The task is to find a crystal among 17 crystals of space group C2/m that contain oxygen whose Debye temperature is 244.4 K. A deviation of 10.0 K is allowed. We calculate one candidate after another with MACE-MPA-0 in MACE. We start from known values. The table shows the mean nearest-neighbour distance of each candidate, taken from earlier calculations.

| candidate | mean nearest-neighbour distance (Å) |
|---|---|
| Y2ScAu3O6 | 2.0969 |
| Hf2Ta3O10 | 2.1685 |
| HfTi2MoO8 | 1.9999 |
| Ba2Cu2O3 | 2.0178 |
| In4PIO4 | 2.2872 |
| GaInAu2O4 | 2.0754 |
| Zn6GeO7 | 2.1358 |
| Mg2ZnHg3O6 | 2.0442 |
| Mg4ZrHfO8 | 2.0531 |
| GaInCu2O4 | 1.9209 |
| TiSiSn2O8 | 1.8926 |
| Ca2PtRhO6 | 2.0949 |
| SrRuO3 | 2.1645 |
| YScSi2O7 | 1.7406 |
| Na5Li2AgO4 | 2.1397 |
| AlGa2Ag3O6 | 2.0058 |
| Ba2RuPbO6 | 2.2287 |

Earlier data on crystals of space group C2/m that contain oxygen help here. In these, the Debye temperature is mostly lower where the mean nearest-neighbour distance is larger. This tells us which candidate to try.

First comes HfTi2MoO8. The calculated Debye temperature is 557.7 K. Too high. We move to a larger mean nearest-neighbour distance and choose In4PIO4 (2.2872 Å). The result is 240.1 K. The result is close enough to the target. This crystal is the answer.